This part of the data set asks at which biaxial strain in the (10-10) plane the density of Ti2AlN (P6_3/mmc) reaches 4.341 g/cm³, within 0.007 g/cm³. The answer comes from calculations with PBEsol in the unnamed code. The settings covered by the runs are -1, -0.5, 0, +0.5 and +1 %. No other settings can be checked with this data.

The first setting tried is 0 %, and the result is 4.409 g/cm³. The current value is too high, and stretching a crystal usually lowers its density. The search therefore moves to +0.5 %, which gives 4.377 g/cm³. From a straight line through the last two points, the target lies at about +1.06 %. The run at +1 %, which is closest to that, gives 4.344 g/cm³. Since this falls within the tolerance, the search is complete.